# Search for a prescribed density among crystals that contain oxygen

This search identifies, among 10 crystals that contain oxygen, a crystal whose density equals 6.4 g/cm³ within 0.2 g/cm³, calculating one candidate at a time (r2SCAN, VASP).

The mean atomic mass, already known, is listed for each candidate:

| candidate | mean atomic mass (u) |
|---|---|
| WO2 (Pbcn) | 71.9 |
| TaNbW2S5O3 (Cm) | 70.8 |
| LaSc2TiO6 (R3) | 37.3 |
| Sc2TaNbO8 (P1) | 41.0 |
| TiIrW2O8 (Cmm2) | 61.3 |
| CaAg2SiO4 (I-42m) | 43.5 |
| Li2SnO3 (Cmc2_1) | 30.1 |
| Al4AgAu3O8 (Imm2) | 58.4 |
| Sr2SnO4 (Cmce) | 51.1 |
| HfSiO4 (P4/mmm) | 45.1 |

The choice is guided by earlier results for crystals that contain oxygen: those with a higher mean atomic mass mostly have a higher density.

For HfSiO4, the first candidate, the density is 8.0 g/cm³. Too high. A lower mean atomic mass is needed, so Li2SnO3 (mean atomic mass 30.1 u) is calculated, giving 4.2 g/cm³. A linear estimate places the target near a mean atomic mass of 38.8 u. The closest remaining candidate, LaSc2TiO6 at 37.3 u, yields 4.9 g/cm³. The value is too low. CaAg2SiO4, with a higher mean atomic mass (43.5 u), gives 5.4 g/cm³. The search ends without a match. The results so far and the guiding rule place the wanted mean atomic mass between 43.5 u and 45.1 u, but no untried candidate falls in this interval. The closest result is that of CaAg2SiO4, at 5.4 g/cm³.